For Ag3Sn (Pmmn), we look for the biaxial strain in the (001) plane that brings the strain normal to the plane to 2.6 %, within 0.2 %. The runs are done with PBEsol in the unnamed plane-wave code. Runs can only be done at -2, -1, +1 and +2 %. Nothing in between is available.

A first run at +2 % gives a value of -2.2 %. So far the result is too low. It is known that a crystal that is stretched in a plane usually gets thinner across it. This points to +1 % as the next setting, and it gives -1.1 %.

A straight line through the last two runs reaches the target at about -2.4 %. The nearest available setting is -2 %, which gives 2.7 %. This lies within the tolerance, and the search ends.

The following table summarizes every run so far, in chronological order.

```
strain (%),normal strain (%)
2,-2.2
1,-1.1
-2,2.7
```